The aim was to find the biaxial strain in the (100) plane that brings the density of Sb2Se3 (Pnma) to 6.012 g/cm³, within 0.008 g/cm³. I calculated it with PBE+D3(BJ) in VASP. Calculations are possible at 0, +0.75, +1.5 and +2.25 % only, and at no other setting.

My first run was at 0 %, and the result is 6.056 g/cm³.

So far the value is too high. Since stretching a crystal usually lowers its density, I moved to +0.75 %, which gives 6.007 g/cm³.

I accepted this value, since it lies within the tolerance, and made no further runs.

Between the runs, an interpolation puts exactly 6.012 g/cm³ at about +0.673 %.